For Li2TaNbO6 (R3), the biaxial strain in the (10-10) plane is varied until the density equals 5.28 g/cm³ within 0.01 g/cm³. Each run is a MACE-MPA-0 calculation in MACE 0.3.16. The accessible settings are limited to 0, +0.75, +1.5 and +2.25 %.

A first calculation at +1.5 % returns 5.34 g/cm³.

Stretching a crystal usually lowers its density. With the value too high, this points to +2.25 % as the next setting. Result: 5.28 g/cm³. This satisfies the tolerance, so no further runs are needed. Total: two runs.